## Determination of the share of Hf replaced by Zr that yields a target lattice parameter a in Hf2TeSe2S (single layer)

This study seeks the share of Hf replaced by Zr that brings the lattice parameter a of Hf2TeSe2S (single layer) to 3.7312 Å, within 0.0008 Å, by means of PBEsol calculations with GPAW. In the present work, only the settings 0, 25, 50, 75 and 100 % were accessible to calculation.

The first run, at 25 %, gives 3.7182 Å.

The result falls short of the target. As the direction of the dependence is not yet known, a further run at 75 % is performed, yielding 3.7261 Å.

Moving further in the same direction, a run at 100 % is performed, giving 3.7316 Å.

The result agrees with the target of 3.7312 Å within the tolerance, which concludes the search.